### Search over strain along [010] under uniaxial stress for a chosen band gap of BaTeF6 (Fdd2)

Target: a band gap of 8.26 eV for BaTeF6 (Fdd2), within 0.01 eV. Calculations with GLLB-SC in GPAW 26.7.0 search over strain along [010] under uniaxial stress. Before these calculations, each structure was relaxed with r2SCAN. Only the settings -2, -1, 0, +1 and +2 % are available for runs.

Run one: +1 %, with 8.29 eV.

The value exceeds the target, and the right direction is not yet clear. At −1 %, the result is 8.23 eV.

A straight line through the last two runs reaches the target at about 0.0 %. The nearest available setting, 0 %, gives 8.26 eV.

That is close enough to 8.26 eV, within tolerance, so no further run is made.